# Y (hcp): biaxial strain in the (0001) plane required for a target Fermi velocity

Calculations with rSCAN in GPAW serve to find the biaxial strain in the (0001) plane at which the Fermi velocity of Y (hcp) equals 2.85 ×10⁵ m/s within 0.01 ×10⁵ m/s. No settings other than -2, -1, 0, +1 and +2 % were accessible to the calculations.

The initial run at -1 % yields 2.67 ×10⁵ m/s.
Since the value is too low and one run leaves the direction open, the next run is at 0 %, giving 2.75 ×10⁵ m/s.
By a linear estimate from the last two runs, the target lies at about +1.2 %. The nearest setting, +1 %, yields 2.81 ×10⁵ m/s.
Drawn through the last two runs, a straight line meets the target at about +1.7 %. The next run is at +2 %, the nearest setting, and gives 2.85 ×10⁵ m/s.
This lies within the tolerance, and the search ends after four runs.